Candidates come from a set of 8 crystals of space group R3m, and PBEsol calculations in SIESTA give the effective hole mass of each in turn until one reaches 0.57 mₑ, within 0.01 mₑ.

For each candidate, earlier calculations supply the minimum direct gap, shown in the table that follows.

```
candidate	minimum direct gap (eV)
Zn4PbTe5	1.2
AlGaSbP	0.4
Zn4PbS5	1.1
Sc3GaIn3N7	0.9
Cd4HgS5	0.7
Mg5Se2S3	2.6
Zn4PbSe5	1.2
Sc2AlIn2N5	1.5
```

Among crystals of space group R3m, a larger minimum direct gap mostly goes with a larger effective hole mass, according to earlier results. The search uses this to choose among the candidates.

1. The search begins with Zn4PbTe5. Its effective hole mass comes out at 0.34 mₑ.
2. The result lies below the target. We move to a larger minimum direct gap and take Sc2AlIn2N5 (1.5 eV), which yields 0.57 mₑ.

With this result, the crystal matches the target, and the search finishes.